**Matching a target transverse speed of sound within crystals that contain gallium**

Using MACE-MPA-0 in MACE, I calculate the transverse speed of sound of one candidate at a time, looking among 13 crystals that contain gallium for a value of 1.8 km/s within 0.1 km/s. Earlier calculations supply the following mean nearest-neighbour distances for the candidates.

| candidate | structure | mean nearest-neighbour distance (Å) |
|---|---|---|
| NaGaSi | P4/nmm | 2.74 |
| AlGa2In2SbAs4 | Cm | 2.54 |
| Ga4C3 | R-3m | 2.02 |
| AlGa4N5 | C2/m | 2.10 |
| Ga3P2N | Cmc2_1 | 2.12 |
| Ga2PN | P-4m2 | 2.13 |
| GaIn2N3 | Immm | 2.23 |
| LuAl2GaO6 | R3 | 1.93 |
| Al4GaAsP4 | Cm | 2.38 |
| Al4Ga3As3P4 | R3m | 2.40 |
| LaAl2GaO6 | R3 | 1.97 |
| AlGaAg2Se4 | I-4 | 2.50 |
| GaIn3SbAs2P | Pm | 2.57 |

Within crystals that contain gallium, earlier results link a larger mean nearest-neighbour distance to a lower transverse speed of sound in most cases. I let this steer the search.

My first run is for Ga4C3. The transverse speed of sound is 3.2 km/s. That is too high, so I turn to a crystal with a larger mean nearest-neighbour distance: AlGaAg2Se4, at 2.50 Å. It gives 1.8 km/s. The result is close enough to 1.8 km/s. I take this crystal as the answer.